Question: which of the 10 crystals that contain zirconium reaches a formation energy of -2.11 eV/atom, within 0.08 eV/atom? It is answered by calculating one candidate at a time with PBE in VASP 6.6.1. Each candidate's mean atomic mass is listed here:

```
candidate   structure  mean atomic mass (u)
ZrHf2TaSi8       C222                  71.2
Zr3Ni3C         Fd-3m                  66.0
ZrTiNi2O6          R3                  35.2
ZrHf2N2          R-3m                  95.2
Zr2N           rutile                  65.5
ZrTi3N4          Cmmm                  36.4
SrZrTiFeO6      F-43m                  37.9
ZrTi2Pb3O9         Pm                  63.5
ZrWSi4           F222                  64.6
ZrSi3O8            Cm                  25.3
```

To choose the next candidate, use the trend seen earlier for crystals that contain zirconium: those with a higher mean atomic mass mostly have a higher formation energy. The first candidate is Zr3Ni3C, with a formation energy of -0.52 eV/atom. The result lies above the target, so ZrSi3O8, whose mean atomic mass is lower at 25.3 u, is tried. It gives -2.61 eV/atom. From the last two results, a linear estimate points to a mean atomic mass of about 35.0 u. Of the remaining crystals, ZrTiNi2O6, at 35.2 u, is nearest. It gives -2.16 eV/atom. That matches the target of -2.11 eV/atom, and the search stops after three runs.